**Which of the crystals that contain rubidium has the density I want?**

Using PBE in the unnamed code, I searched 11 crystals that contain rubidium for a density of 5.2 g/cm³, within 0.2 g/cm³, one calculation at a time. Each candidate's mean atomic mass was available before the search:

<table>
<tr><th>candidate</th><th>mean atomic mass (u)</th></tr>
<tr><td>Rb2ClF (R-3m)</td><td>56.35</td></tr>
<tr><td>RbAgS2 (P6/mmm)</td><td>64.36</td></tr>
<tr><td>RbAl2 (P6_3/mmc)</td><td>46.48</td></tr>
<tr><td>RbNa (P6/mmm)</td><td>54.23</td></tr>
<tr><td>RbBr3 (I4/mmm)</td><td>81.30</td></tr>
<tr><td>RbBr (I4mm)</td><td>82.69</td></tr>
<tr><td>RbAl4H5 (I4/mmm)</td><td>19.84</td></tr>
<tr><td>Rb3Cl (I4/mmm)</td><td>72.96</td></tr>
<tr><td>RbBiAs (P4/nmm)</td><td>123.12</td></tr>
<tr><td>RbTaTl2 (P6_3/mmc)</td><td>168.79</td></tr>
<tr><td>RbNa2 (R-3m)</td><td>43.82</td></tr>
</table>

For crystals that contain rubidium, earlier results show a clear tendency: a higher mean atomic mass mostly comes with a higher density. I let this guide the choice.

1. First up is RbBr3, with a density of 3.4 g/cm³.
2. The value is too low, so the next candidate has a higher mean atomic mass: RbBiAs, at 123.12 u, giving 5.2 g/cm³.

This crystal fits the target of 5.2 g/cm³, and I stopped there after two runs.